**Searching crystals that contain strontium for a given maximum zone-centre phonon frequency without LO shift**

Among 11 crystals that contain strontium, the goal is a maximum zone-centre phonon frequency without LO shift of 814.88 cm⁻¹, within 10.00 cm⁻¹. Candidates are calculated individually with PBE using the unnamed plane-wave code. Earlier calculations give the bulk modulus for every candidate, listed below.

| candidate | structure | bulk modulus (GPa) |
|---|---|---|
| SrHfAl2O6 | P4/mmm | 192 |
| BaSrHfTiO6 | F-43m | 162 |
| SrCeO3 | P3m1 | 100 |
| BaSr2MgGe2O8 | P-3m1 | 88 |
| SrCaTa2O6 | P4/mmm | 185 |
| Ba2SrHf3O9 | P4/mmm | 156 |
| BaSrZr2O6 | Pmm2 | 141 |
| SrHgPCl | Pmm2 | 22 |
| BaSrGe2O6 | P4/mmm | 147 |
| SrAg4PbO4 | C2 | 34 |
| SrCaHf2O6 | Pmm2 | 135 |

In crystals that contain strontium, the bulk modulus and maximum zone-centre phonon frequency without LO shift have tended to move together in earlier results: a higher bulk modulus mostly means a higher maximum zone-centre phonon frequency without LO shift. That guides the search. I started with BaSrGe2O6, whose maximum zone-centre phonon frequency without LO shift comes out as 633.12 cm⁻¹. That is too low, so the next candidate should have a higher bulk modulus: SrCaTa2O6, with 185 GPa. It gives 673.54 cm⁻¹. This is too low. Going to a higher bulk modulus leads to SrHfAl2O6, at 192 GPa, which gives 820.63 cm⁻¹. This crystal matches the target within tolerance, which ends the search.